### Finding the biaxial strain in the (010) plane that gives TiVSi2 (Pmm2) a chosen density

Calculations with r2SCAN, run in VASP, can tell us at which biaxial strain in the (010) plane the density of TiVSi2 (Pmm2) comes to 4.78 g/cm³, within a tolerance of 0.01 g/cm³. The calculations can only be carried out at a fixed set of settings, namely -1.2, 0, +1.2 and +2.4 %.

The search opens at +1.2 %, with a result of 4.67 g/cm³.

The value so far is too low. Since stretching a crystal usually lowers its density, the next setting to try is 0 %, on the side this points to. It gives 4.73 g/cm³.

If the result changed in a straight line, the target would lie at about -1.0 %. The run at -1.2 %, the nearest available setting, gives 4.78 g/cm³.

This is close enough to the target of 4.78 g/cm³, so the search stops after three runs.